# A screen of films with (11-20) faces that contain germanium by electron affinity

To find which of 11 films with (11-20) faces that contain germanium reached an electron affinity of 2.87 eV, within 0.05 eV, candidates were calculated singly with PBE in GPAW.

Below are the candidates together with their band gap, as found in earlier calculations.

| candidate | crystal structure | film | band gap (eV) |
|---|---|---|---|
| SiGe2Sn(11-20) | R3m | 8.4 Å, H-capped | 0.9 |
| SiGe3(11-20) | P3m1 | 4.0 Å, H-capped | 2.6 |
| GeTe(11-20) | R3m | 8.5 Å | 0.7 |
| SiGe6C(11-20) | P3m1 | 3.9 Å | 0.5 |
| SiGeSn2(11-20) | P3m1 | 4.3 Å, H-capped | 2.2 |
| CdGe2Te3(11-20) | – | 13 Å, Cd at the surface | 0.5 |
| Si3Ge4C(11-20) | P3m1 | 9.5 Å | 0.3 |
| Ge2SnTeSe2(11-20) | P3m1 | 4.1 Å | 1.0 |
| SiGeC(11-20) | P3m1 | 10.0 Å | 0.2 |
| Si3GeSn2(11-20) | P3m1 | 6.3 Å, H-capped | 1.5 |
| Ge2Sn(11-20) | P3m1 | 4.3 Å, H-capped | 1.5 |

Earlier results for films with (11-20) faces that contain germanium showed that those with a larger band gap mostly had a smaller electron affinity, and this guided the choice.

The search began with Si3GeSn2(11-20), which gave 3.32 eV. That was too high, so the next candidate had a larger band gap: SiGeSn2(11-20), with 2.2 eV. It gave 3.15 eV. Too high, and the search moved to a larger band gap, choosing SiGe3(11-20) (2.6 eV), which gave 2.86 eV. With that result, the search had found its crystal after three runs.